Which of the crystals of two elements meets a set volume per atom

The target was a volume per atom of 45.21 Å³, within 1.00 Å³, among 12 crystals of two elements. Calculations used PBE in the unnamed code, one candidate at a time.

For all candidates, the mean atomic mass was known beforehand:

| candidate | structure | mean atomic mass (u) |
|---|---|---|
| Sn2Se | P6/mmm | 105 |
| ZnTl2 | rutile | 158 |
| RbAg3 | I4/mmm | 102 |
| Ti3W2 | P-3m1 | 102 |
| Sc3C | P6_3/mmc | 37 |
| CaB12 | Im-3m | 13 |
| Pd3S2 | P-3m1 | 77 |
| BeSi | I-4m2 | 19 |
| K3Zn2 | P6/mmm | 50 |
| CuH3 | ReO3 type | 17 |
| PdTe5 | P-43m | 124 |
| Ca3As | P4/mmm | 49 |

Earlier results for crystals of two elements showed that those with a higher mean atomic mass mostly had a larger volume per atom. This trend guided the choice of candidates. The first candidate was K3Zn2, with a calculated volume per atom of 49.34 Å³. Since the value exceeded the target, Sc3C was chosen for its lower mean atomic mass of 37 u. Its result was 23.52 Å³. A straight line through the two latest results set the target near a mean atomic mass of 48 u, so Ca3As, at 49 u, was calculated next. It gave 45.17 Å³. This was the crystal sought, and the search for 45.21 Å³ ended after three runs.